We searched for the biaxial strain in the (0001) plane that brings the volume per atom of SiC (P6_3mc) to 10.200 Å³ within 0.020 Å³, calculating each setting with Tersoff in LAMMPS. The available runs are restricted to -2.4, -1.6, -0.8 and 0 %, and intermediate settings were not computed.

We started at 0 %, which gives 10.355 Å³.

Given that stretching a crystal usually gives it more volume, a value that is too high points toward −0.8 %, and the run there gave 10.210 Å³. With 10.210 Å³ at −0.8 %, the target of 10.200 Å³ is met, and the search ends after two runs.